### Matching a set volume per atom within crystals of space group P4/mmm

For 10 crystals of space group P4/mmm, the question is which one has a volume per atom of 12.160 Å³, give or take 1.000 Å³. The volume per atom of each candidate is calculated in turn with PBE in the unnamed plane-wave code. Known values of mean atomic mass for all candidates are listed here.

| candidate | mean atomic mass (u) |
|---|---|
| CaB6 | 15.0 |
| Sr2Si4Bi | 70.9 |
| GeSbTe3 | 115.4 |
| K3RuW | 80.4 |
| S | 32.1 |
| TaRuGe3 | 100.0 |
| ZrMo2C2 | 61.4 |
| Zn4C | 54.7 |
| GaIn | 92.3 |
| LaTl3H6 | 75.8 |

For crystals of space group P4/mmm, earlier results suggest that the volume per atom is mostly larger where the mean atomic mass is higher. Candidates are chosen with this in mind.

The search begins with K3RuW, which gives 40.272 Å³.

That is too high, so a crystal with a lower mean atomic mass comes next: CaB6, with 15.0 u. It gives 12.059 Å³.

This is the crystal that was looked for, so the search ends here.